The aim is to find the biaxial strain in the (0001) plane at which the mean nearest-neighbour distance of Ta2Nb2VN5 (P-6m2) reaches 2.2213 Å, within 0.0030 Å. Calculations with r2SCAN in VASP answer this. Calculations could be carried out at -3, -1.5, 0, +1.5 and +3 % and at no other settings.

The first run, at 0 %, gives 2.1908 Å. The value obtained so far is too low. Since stretching a crystal usually moves its atoms apart, the search moves to +1.5 %. This run gives 2.2066 Å.

A linear estimate from the last two points puts the target near +2.9 %. We run at +3 %, the closest setting available. The result is 2.2229 Å. This is close enough to the target value of 2.2213 Å. The search therefore ends.